# Tuning the Fermi velocity of MnS (rock salt) by pressure

Calculations with LDA in FLEUR MaX-R8.1 are used to find the pressure that gives MnS (rock salt) a Fermi velocity of 5.235 ×10⁵ m/s, with a tolerance of 0.010 ×10⁵ m/s. The calculations used crystal structures relaxed with PBE. Runs are available at 0, 3, 6 and 12 GPa and at no intermediate or further settings.

At 12 GPa, the first calculation gives 5.502 ×10⁵ m/s. With the first run at the edge of the range giving too high a value, the search could only move in one direction. 6 GPa was therefore used next and gave 5.368 ×10⁵ m/s.

A linear estimate based on the last two runs gives 0.0 GPa. This is rounded to the nearest available setting, 0 GPa, which gives 5.235 ×10⁵ m/s. Since this is close enough to 5.235 ×10⁵ m/s, the search is complete.

The following table gives every run described above, in the order performed.

| pressure (GPa) | mean Fermi velocity (×10⁵ m/s) |
|---|---|
| 12 | 5.502 |
| 6 | 5.368 |
| 0 | 5.235 |